Question: at which biaxial strain in the (0001) plane does the density of Se (P3_121) reach 5.30 g/cm³, within 0.02 g/cm³? We answer this with PBE+D3(BJ) calculations in VASP 6.6.1. Only the settings 0, +1.5, +3 and +4.5 % are available for runs.

The search begins at 0 %, with a result of 5.37 g/cm³. The last result is too high. The relevant physics is that stretching a crystal usually lowers its density. +3 % lies on the side this suggests. Its result is 5.14 g/cm³. The last two runs suggest, by a straight line, a setting of about +0.9 %. The closest we can use is +1.5 %. It gives 5.25 g/cm³. 0 % and +1.5 % are neighbours among the available settings. Their results bracket the target of 5.30 g/cm³. Neither result is close enough. The better of the two is +1.5 %, which gives 5.25 g/cm³. On a straight line between them, the target would sit at about +0.9 %.

Below is a record of each run. The first row is the first run made.

```
strain (%)  density (g/cm³)
0                      5.37
3                      5.14
1.5                    5.25
```